# Volume per atom of TlBiS2 (R-3m) as a function of pressure

The aim is to find the pressure at which the volume per atom of TlBiS2 (R-3m) reaches 25.8 Å³, within 0.1 Å³. This is determined with MACE-MPA-0 calculations in MACE 0.3.16. Runs are available at 0, 1, 2 and 4 GPa and at no intermediate or further settings.

Starting at 0 GPa, the calculated value is 28.1 Å³. The result so far is too high. Since pressure lowers the volume per atom, the next run used 1 GPa, which gave 27.4 Å³. From the last two runs, a linear estimate gives roughly 3.3 GPa. The next run is therefore at 4 GPa, the nearest possible setting, and gives 25.8 Å³. This is sufficiently close to the target of 25.8 Å³, so the search ends after three runs.